Calculations with PBE in CP2K 2026.2 are used to find the biaxial strain in the (001) plane at which TiW (CsCl type) has a mean nearest-neighbour distance of 2.7519 Å. A deviation of up to 0.0006 Å is accepted. A run can be set up at -1, -0.5, 0, +0.5 and +1 %, but not at any other setting.

The first setting is -1 %, and it gives 2.7459 Å.

The current result is too low, and stretching a crystal usually moves its atoms apart. The search therefore continues with 0 %, which gives 2.7506 Å.

A linear estimate from the last two runs points to about +0.28 %. The closest setting on offer is +0.5 %. It gives 2.7538 Å.

Both 0 % and +0.5 % fall outside the tolerance, although the target of 2.7519 Å lies between their results. They are neighbours, so no setting remains between them. The nearest result is that of 0 %, 2.7506 Å. A straight line through the two results meets the target near +0.20 %.